Which of 11 crystals of space group P1 that contain sulfur has a minimum direct gap of 1.0 eV, to within 0.1 eV? To answer this, the minimum direct gap is calculated with PBEsol in the unnamed plane-wave code for one candidate at a time. The volume per atom of each candidate is known from earlier calculations and is listed below.

```
candidate      volume per atom (Å³)
ScAlCu2SeS3                    19.7
ScAlGa4In2S12                  20.3
Li2H6SeSO10                     9.9
ZnBe2Cd3S6                     19.7
Zn2HgS3                        19.0
Al2GaInS5O                     18.7
AlInCu2SeS3                    20.1
ZnGa2CdCu2S6                   19.4
TaNbS5                         22.4
Na2H6SeSO10                    11.2
AlGaCu2SeS3                    18.9
```

Among crystals of space group P1 that contain sulfur, a larger volume per atom has in earlier results mostly gone together with a smaller minimum direct gap. The search draws on this tendency.

AlInCu2SeS3 is calculated first and gives 0.6 eV. Since the value falls short of the target, the next candidate should have a smaller volume per atom. The choice falls on AlGaCu2SeS3 (18.9 Å³), which gives 1.0 eV. This crystal is therefore the one sought, and the search ends.